**Finding a crystal with a given ionisation energy among films with (11-20) faces**

Here the question is which of 12 films with (11-20) faces reaches an ionisation energy of 5.893 eV, give or take 0.050 eV. The ionisation energy is computed for one candidate at a time, with optB86b-vdW in VASP 6.6.1. The structures were not relaxed with the method used for these calculations. They come from an earlier relaxation with PBE. Earlier calculations provide the band gap of all candidates, listed here.

```
candidate              crystal structure                     film  band gap (eV)
Al2InAs3(11-20)                     P3m1                    8.3 Å           1.21
GaIn2As3(11-20)                        –  11 Å, As at the surface           0.58
LaTiTaO6(11-20)                     P312                   10.5 Å           2.82
ZnGeAsP(11-20)                       R3m                    8.0 Å           0.25
ZnSiAsP(11-20)                         –   8 Å, As at the surface           0.15
Ge3Sn(11-20)                         R3m          8.5 Å, H-capped           0.60
ScAlAs2(11-20)                      R-3m                    7.6 Å           0.17
SiGe3(11-20)                        P3m1         12.0 Å, H-capped           0.85
MgAlInO4(11-20)                      R3m                    8.3 Å           1.74
Ga5In10Sb4As11(11-20)                  –  11 Å, Sb at the surface           0.53
CdSnTe2(11-20)                      R-3m                    8.9 Å           0.35
Cd2SeS(11-20)                       R-3m                    4.0 Å           0.97
```

The choice is guided by earlier results for films with (11-20) faces, in which a larger band gap mostly goes with a higher ionisation energy.

First, GaIn2As3(11-20) is calculated, with a result of 5.008 eV.

The result is too low. Going to a larger band gap leads us to MgAlInO4(11-20) (band gap 1.74 eV), with a result of 5.900 eV.

This crystal therefore meets the target of 5.893 eV, and the search is complete.